Among 12 crystals that contain oxygen, I wanted to find one with an effective hole mass of 0.60 mₑ, allowing 0.10 mₑ. Rather than calculating all of them, I computed the effective hole mass with mBJ in VASP for one candidate after another. I did not relax the structures with the method used for the properties but beforehand, with HSE06.

Earlier calculations provide the minimum direct gap of every candidate, and I collect them here.

```
candidate    structure  minimum direct gap (eV)
CaSn2O5           C2/c                    3.385
Li8GeSnO8         Amm2                    5.282
KTlO              C2/m                    2.698
CaGe2O5           C2/c                    4.784
GeO2          P4_12_12                    6.343
HfO2            Pca2_1                    6.231
SrWO4           I4_1/a                    5.524
Si2Bi2O7         Fd-3m                    4.514
Ag2HgSiTe3O         Cm                    1.234
Sr2NbAlO6       P4/mmm                    2.040
Zr3TiO8          I-42m                    4.494
Mg5HgO6          P-6m2                    0.896
```

Earlier results for crystals that contain oxygen show that those with a larger minimum direct gap mostly have a larger effective hole mass. I use this to guide the choice of the next candidate. The first candidate is KTlO, with an effective hole mass of 1.71 mₑ. Since the value exceeds the target, the next candidate should have a smaller minimum direct gap. I chose Mg5HgO6 (0.896 eV) and obtained 0.55 mₑ. With this, I have found the crystal sought. The search took two runs.